**The share of In replaced by Al needed for a given Poisson's ratio of InP (zinc blende)**

To find the share of In replaced by Al at which InP (zinc blende) has a Poisson's ratio of 0.2870 within 0.0008, runs at several settings are calculated with PBEsol in VASP 6.6.1. Calculations are available only at 0, 25, 50, 75 and 100 %.

At 75 %, the first calculation gives 0.2825. As the value falls short of the target and the direction is not yet known, the next run is at 25 %. It gives 0.2891. On a straight line through the last two runs, the target falls at roughly 41 %. The next run is therefore at 50 %, which gives 0.2865. This meets the target of 0.2870 within the tolerance, which ends the search.